Among 15 crystals of 5 elements, the search looks for an effective electron mass of 0.60 mₑ, allowing 0.02 mₑ. Each candidate is calculated separately with PBEsol in VASP 6.6.1.

Known values of the band gap, from previous calculations, for all candidates:

| candidate | band gap (eV) |
|---|---|
| K2Ag2SiGeO6 (C2) | 1.228 |
| YSc3AlInN6 (Cm) | 0.796 |
| K2SiSnCO7 (P2_1/m) | 3.290 |
| Mg2ZnCdSeS3 (Amm2) | 1.519 |
| KMg2BO3F2 (R32) | 4.412 |
| Cs2AgAuBr3Cl3 (Fmm2) | 0.435 |
| Mg3ZnSi2Sn2O12 (R3) | 3.077 |
| Na2SiSnCO7 (P2_1/m) | 3.235 |
| Sc4Al2GaInN8 (P2/m) | 0.776 |
| Sc2AlGaInN5 (Imm2) | 1.378 |
| Mg2ZnCdHg2Te6 (Pmm2) | 0.619 |
| NaLi3AgBr2Cl3 (Imm2) | 2.859 |
| Mg2Zn4GaIn3O12 (Pm) | 0.711 |
| ZrHfSnPbO6 (Imm2) | 1.504 |
| Y3ScSi6N8O6 (Cm) | 2.581 |

For crystals of 5 elements, earlier results link a larger band gap to a larger effective electron mass in most cases. Candidates are chosen with this in mind.

1. The first candidate is K2Ag2SiGeO6. Its effective electron mass comes out as 0.39 mₑ.
2. This is too low, so the next candidate has a larger band gap: NaLi3AgBr2Cl3, with 2.859 eV. It gives 0.42 mₑ.
3. Since the value is below the target, the search moves to a larger band gap. K2SiSnCO7, at 3.290 eV, yields 0.67 mₑ.
4. A straight line through the two latest results gives a band gap of about 3.169 eV. Na2SiSnCO7 comes nearest with 3.235 eV, and its result is 0.59 mₑ.

The search ends with this crystal.